Li2Se (antifluorite): thickness of a film with (111) faces required for a target band gap

At what thickness of a film with (111) faces does the band gap of Li2Se (antifluorite) come to 3.093 eV, within 0.008 eV? This is settled by calculations with PBEsol in GPAW. Runs could be performed at 6.9, 10.3, 13.7 and 17.2 Å and at no other settings.

The initial run at 6.9 Å yields 3.183 eV. The value from the first run, made at an extreme setting, exceeds the target. With the search thus confined to one side, 10.3 Å follows and gives 3.166 eV.

The last step went the right way but not far enough, so the next run is at 17.2 Å. It gives 3.022 eV. Since the target falls between the results at 10.3 Å and 17.2 Å, the next run is at 13.7 Å, which gives 3.098 eV. The result meets the target of 3.093 eV within the tolerance, so the search stops here.